Using PBEsol in VASP 6.6.1, we search for the pressure at which the lattice parameter a of TiCo (CsCl type) equals 2.898 Å to within 0.003 Å. In answering this, we are restricted to the settings at which a run can be made, namely 0, 4, 8 and 12 GPa.

The search opens with a run at 0 GPa, which gives 2.936 Å. So far the result is too high. Physics tells us that pressure usually shortens the lattice parameters, and following that hint we move to 8 GPa, where the value comes out at 2.897 Å. This meets the target of 2.898 Å within the tolerance, which brings the search to an end. By interpolation between the runs, we can place the exact value of 2.898 Å at roughly 7.79 GPa.